**Volume per atom of Hg4Se3S (P3m1) as a function of biaxial strain in the (0001) plane**

We want the biaxial strain in the (0001) plane at which Hg4Se3S (P3m1) has a volume per atom of 28.28 Å³, with a tolerance of 0.07 Å³. Each run is an r2SCAN calculation in VASP. Runs can be done at -2.4, -1.2, 0, +1.2 and +2.4 %, and at no other setting.

The first setting tried is 0 %, which gives 28.83 Å³. The next run uses −2.4 % and gives 28.07 Å³. This choice follows from two facts: the value so far is too high, and stretching a crystal usually gives it more volume.

A linear estimate from the last two runs puts the target near −1.7 %. We use the closest available setting, −1.2 %. It gives 28.44 Å³. The search ends without a match. The target of 28.28 Å³ lies between the results for the neighbouring settings −2.4 % and −1.2 %, but neither result is within the tolerance. The closer of the two is −1.2 %, with 28.44 Å³. A straight line between the two results reaches the target at about −1.7 %.